**Adjusting strain along [0001] under uniaxial stress to reach a target volume per atom in CsBrF6 (R-3)**

The aim is to find the strain along [0001] under uniaxial stress at which the volume per atom of CsBrF6 (R-3) reaches 18.04 Å³, within 0.01 Å³, using PBEsol calculations in VASP 6.6.1. We can run the calculations at -2.25, -1.5, -0.75 and 0 %, and at no other settings.

A first run at 0 % comes out at 18.10 Å³. The value so far is too high. Because stretching a crystal usually gives it more volume, the next run uses −0.75 %, which gives 18.04 Å³. That is close enough to 18.04 Å³, and the search stops after two runs.